# Search over biaxial strain in the (001) plane for a target band gap in Ge2SiN4 (P2_1/m)

At which biaxial strain in the (001) plane does the band gap of Ge2SiN4 (P2_1/m) come to 3.55 eV, within 0.02 eV? This is determined by calculations with r2SCAN+D3(BJ) in VASP 6.6.1. Prior to these calculations, all structures had been relaxed with PBEsol. The available settings are limited to -1.5, -0.75, 0, +0.75 and +1.5 %, and no runs are possible in between.

At 0 %, the first calculation yields 3.41 eV. Since the value is too low and one run does not show the trend, the next run is at -1.5 %. Result: 3.55 eV. That meets the target of 3.55 eV within the set tolerance, so no further runs are needed.